For Si3Ge (Imm2), the biaxial strain in the (010) plane is sought at which the density equals 3.127 g/cm³ to within 0.004 g/cm³. The runs are done with LDA in VASP 6.6.1. Runs are available only at 0, +0.5, +1 and +1.5 %.

Starting at +1 % gives a value of 3.154 g/cm³.

So far the value was too high. The next setting, +1.5 %, lies on the side indicated by the fact that stretching a crystal usually lowers its density. Its result was 3.127 g/cm³. The target of 3.127 g/cm³ is met within the tolerance, and the search is complete.